Finding the biaxial strain in the (0001) plane that gives ScAgO2 (P6_3/mmc) a chosen strain normal to the plane

The question now is at which biaxial strain in the (0001) plane the strain normal to the plane of ScAgO2 (P6_3/mmc) reaches 0.44 %, to within 0.05 %. I answer it with r2SCAN calculations in VASP 6.6.1. I can only run the calculation at -1, -0.5, +0.5 and +1 %, so I will restrict the search to these settings.

The first run, at +0.5 %, gives −0.24 %. The current result is too low. I use the fact that a crystal that is stretched in a plane usually gets thinner across it, so −1 % is the natural next step. It gives 0.47 %.

That is within the tolerance, so I stop here. Interpolating between the runs, I would expect exactly 0.44 % at about −0.937 %.